To find a crystal among 13 crystals that contain indium with a bulk modulus of 85.0 GPa (within 6.0 GPa), I calculated candidates one at a time using PBEsol in VASP 6.6.1.

For each candidate, the volume per atom is available from earlier calculations:

| candidate | structure | volume per atom (Å³) |
|---|---|---|
| In3Bi | Fm-3m | 27.5 |
| ScAl2In | P4/mmm | 18.5 |
| YScInN3 | Pmmm | 12.7 |
| Ga5InP6 | Pmm2 | 20.9 |
| In3Sb | Fm-3m | 26.1 |
| ScAlIn2N4 | R-3m | 11.2 |
| In2O3 | R-3c | 12.8 |
| InNiSb2 | P-4m2 | 27.4 |
| Sc2AlInN4 | C2/m | 10.9 |
| AlIn2Sb2As | P3m1 | 30.6 |
| In4PN3 | P-43m | 17.7 |
| In6AsP5 | Cm | 25.8 |
| AlGa2In2As5 | Imm2 | 24.8 |

To pick the next candidate, it helps that earlier results for crystals that contain indium show the bulk modulus mostly falling as the volume per atom rises: a larger volume per atom tends to mean a lower bulk modulus.

For Sc2AlInN4, the first candidate, the calculation gives 208.7 GPa. To bring the value down, AlGa2In2As5 is next, as its volume per atom is larger (24.8 Å³). The result is 63.8 GPa. Drawing a straight line through the last two points, the target sits near a volume per atom of 22.8 Å³. The closest remaining candidate is Ga5InP6 at 20.9 Å³, which gives 81.6 GPa. This crystal matches 85.0 GPa within tolerance, which ends the search.